### Ba2Na2H3F3 (P-4m2): finding the pressure that gives the wanted band gap

Here we look for a pressure that brings the band gap of Ba2Na2H3F3 (P-4m2) to 3.412 eV. The tolerance is 0.010 eV. The runs use PBEsol in GPAW 26.7.0. The calculations can be done at 0, 3, 6 and 12 GPa. No other settings are available.

The first run, at 3 GPa, gives 3.353 eV. The result is too low. To see which way to go, we need a second run. At 6 GPa we get 3.409 eV. That is within the tolerance, so the search stops here.